This memo tracks a search on ZrGeO4 (Cmmm). The pressure is varied until the minimum direct gap is 3.823 eV within 0.008 eV. All runs use GLLB-SC in GPAW. Structures were not relaxed in these runs. They had been relaxed earlier with PBEsol. We can run at 0, 1.5, 3, 4.5 and 6 GPa and at no other setting.

First run, at 0 GPa: 3.671 eV. Run one was made at an extreme setting and came out too low. That leaves settings on one side only. 1.5 GPa is next, with a result of 3.711 eV. The last two points, joined by a straight line, hit the target near 5.7 GPa. Next run: 6 GPa. Result: 3.826 eV. That meets the target of 3.823 eV within the tolerance. No further runs are needed.

The table gives every run described above, in order of execution.

| pressure (GPa) | minimum direct gap (eV) |
|---|---|
| 0 | 3.671 |
| 1.5 | 3.711 |
| 6 | 3.826 |